Target: a Debye temperature of 313.97 K, with a tolerance of 8.00 K, from a pool of 12 crystals of space group Pmm2. We calculate candidates one by one with SevenNet-l3i5 in SevenNet 0.13.0.

We already have the volume per atom for all candidates from earlier calculations. Here they are.

| candidate | volume per atom (Å³) |
|---|---|
| MgZnTeSe | 28.553 |
| NaYZr2O6 | 15.428 |
| PtIrW2 | 15.384 |
| Zr2TeN | 18.695 |
| CaTi2PbO6 | 13.638 |
| BaSn2PbO6 | 14.521 |
| ZrTiW2Si4 | 15.900 |
| BaZr2PbO6 | 15.367 |
| TiNbN2 | 10.546 |
| TiTaW2Si4 | 15.024 |
| CuAg5Sn2 | 18.736 |
| TaWMo2P4 | 14.940 |

For crystals of space group Pmm2, earlier results point to a pattern: when the volume per atom is larger, the Debye temperature is mostly lower. We choose candidates with that in mind.

The first calculation, for Zr2TeN, gives a Debye temperature of 256.29 K.

Since that is too low, we choose ZrTiW2Si4, with a smaller volume per atom of 15.900 Å³, and obtain 317.28 K.

The search stops with this crystal, since it is the one we were looking for.